Goal: find which of 8 crystals that contain osmium comes to a Young's modulus of 222.78 GPa, within 5.00 GPa. I ran r2SCAN in the unnamed plane-wave code, one candidate after another. The formation energy of each candidate is already known from earlier calculations, and I list it in the table below.

```
candidate   structure  formation energy (eV/atom)
Ba2InOsO6       Fm-3m                       -2.22
Ba2AlOsSe6      Fm-3m                       -0.94
Ba2AlOsS6       Fm-3m                       -1.17
ThOs2Ge2       I4/mmm                       -0.50
Ba2GaOsO6       Fm-3m                       -2.25
Ba2AlOsO6       Fm-3m                       -2.54
OsTeSe         Pmn2_1                       -0.18
OsPb            P2_13                        1.09
```

I chose the next candidate using a trend from earlier results for crystals that contain osmium: where the formation energy is higher, the Young's modulus is mostly lower.

1. I began with Ba2AlOsO6 and got 255.42 GPa.
2. Since the result is above the target, I picked Ba2InOsO6, with a higher formation energy of -2.22 eV/atom. Its result is 220.27 GPa.

That is close enough to 222.78 GPa, so the search ends with this crystal.